For 11 crystals of four elements, PET-OMAD-S calculations in UPET 0.3.1 determine the Debye temperature one crystal at a time until one matches 683.79 K within 20.00 K.

The mean atomic mass is available in advance for every candidate and appears in the table below.

```
candidate   structure  mean atomic mass (u)
Zr2HfAlN         Cmcm                    80
LuBi2IO4       P4/mmm                    98
WMoSi2Ge2        P4mm                    80
Pd4Te3Se4S         P1                    96
In2CoAg3O6       C2/m                    59
PtPbTeSe          R3m                   152
SrZrB4C4         P4/m                    27
ZrSiCN         P4/mmm                    36
ZrTi4Nb3N8        R3m                    42
Li2NbBiO6          R3                    41
MgZnGe2As4        I-4                    67
```

This trend holds for crystals of four elements in earlier results: as the mean atomic mass gets higher, the Debye temperature mostly gets lower. It guides which candidate comes next. We start with SrZrB4C4, whose Debye temperature comes out as 811.37 K. To bring the value down, the next candidate is ZrTi4Nb3N8, with a higher mean atomic mass of 42 u. It gives 694.42 K. This crystal reaches the target of 683.79 K within the tolerance, and the search stops.